Target shortest interatomic distance of TiS2 (CdI2 type) and the biaxial strain in the plane normal to [001] that yields it

We search for the biaxial strain in the plane normal to [001] at which the shortest interatomic distance of TiS2 (CdI2 type) reaches 2.436 Å within 0.003 Å, using PBE+D3(BJ) calculations in the unnamed code. The available settings are limited to -4.76, -4.68, 0, +0.23, +1.72, +3.36, +4.22 and +4.75 %.

At 0 %, the first calculation yields 2.409 Å. So far the result is too low. From physics, stretching a crystal usually moves its atoms apart. This points to +3.36 %, and the run gives 2.435 Å. This satisfies the tolerance, and the search concludes.